### Finding the biaxial strain in the (0001) plane that gives NiAu (R-3m) the Fermi velocity I want

Which biaxial strain in the (0001) plane brings the Fermi velocity of NiAu (R-3m) to 2.976 ×10⁵ m/s, within 0.007 ×10⁵ m/s, can be answered with PBE calculations in VASP 6.6.1, and that is what was done here. Only -3, -2, -1 and 0 % are available as settings for the runs.

At 0 %, the first result is 2.890 ×10⁵ m/s.

The first run used the setting at the very end of the range, and its result was too low, so the search continued with the settings on the only side left, beginning with -2 %. It gave 2.980 ×10⁵ m/s.

This is close enough to the target of 2.976 ×10⁵ m/s, and the search ends after two runs.

If the value is to be 2.976 ×10⁵ m/s exactly, interpolation between the runs gives about -1.91 %.